Screening crystals that contain gold for a target Debye temperature

Calculations with MACE-MPA-0 in MACE are used to identify which of 13 crystals that contain gold has a Debye temperature of 339.8 K, within 9.0 K. The candidates are treated one at a time.

The table below lists the candidates together with their mean atomic masses, which are already known.

| candidate | structure | mean atomic mass (u) |
|---|---|---|
| AuPtSn6Bi2 | C2 | 152.2 |
| BaInAuAs2 | P3m1 | 119.8 |
| ScMnAu4 | C2/m | 148.0 |
| In3Au2 | P-3m1 | 147.7 |
| SrCaAu4O8 | I-4 | 74.5 |
| FeAu3 | C2/m | 161.7 |
| Sr2Au2AsP | P-6m2 | 112.5 |
| Cr4AlAuS8 | F-43m | 49.2 |
| Cs2AuPI6 | P4/mmm | 125.5 |
| Ti3AuC | Pm-3m | 70.5 |
| In4Co7Au | P2/m | 89.1 |
| LiMg3Au2 | P-3m1 | 79.0 |
| Cu3AuSn4 | P2/m | 107.8 |

For crystals that contain gold, earlier results indicate that the Debye temperature is mostly lower where the mean atomic mass is higher. The choice of the next candidate follows this.

The first candidate is Cs2AuPI6, whose Debye temperature comes out as 130.2 K. With the value too low, Cr4AlAuS8 is chosen next for its lower mean atomic mass of 49.2 u. Its result is 343.3 K. The search is complete, since this crystal meets the target, 339.8 K.